Among 13 crystals that contain carbon, we seek a crystal whose density equals 6.684 g/cm³ to within 0.400 g/cm³. Candidates are calculated one after the other with SevenNet-l3i5, using SevenNet.

The mean atomic mass of each candidate is already known and is listed in the following table.

| candidate | structure | mean atomic mass (u) |
|---|---|---|
| ZrVC2 | P4/nmm | 41.5 |
| CsC8 | P6/mmm | 25.4 |
| TiTaV2C4 | P2/c | 47.3 |
| HfC | rock salt | 95.3 |
| HfTiCN | P4/mmm | 63.1 |
| Al10Ga2C3 | C2 | 29.7 |
| Hf4C3N | Pm-3m | 95.5 |
| ZrTiC2 | P4/mmm | 40.8 |
| Ti2TaC3 | P-6m2 | 52.1 |
| Zr4TaNbW2C8 | P-1 | 68.9 |
| HfTiCN | P3m1 | 63.1 |
| Zr3HfC4 | Pm-3m | 62.5 |
| Al2CO | R3m | 20.5 |

Among crystals that contain carbon, a higher mean atomic mass has mostly gone with a higher density in earlier results, and the choice is made accordingly.

1. The first candidate is ZrTiC2, whose density comes out as 5.742 g/cm³.
2. Too low a result calls for a higher mean atomic mass. The candidate Ti2TaC3, at 52.1 u, gives 6.929 g/cm³.

Since this crystal matches the target of 6.684 g/cm³, the search concludes with it.